Using PBE in GPAW 26.7.0, we search for the biaxial strain in the (001) plane at which the mean nearest-neighbour distance of NbAlO4 (C2/m) equals 1.87 Å, give or take 0.01 Å. Since calculations could be done at -4.5, -3, -1.5 and 0 % only, the question must be answered among these values.

At -1.5 %, the starting point, the result is 1.85 Å.

At present the result is too low. We know that stretching a crystal usually moves its atoms apart, and this points towards 0 %. That setting gives 1.87 Å.

The result is therefore acceptable and no further runs are needed.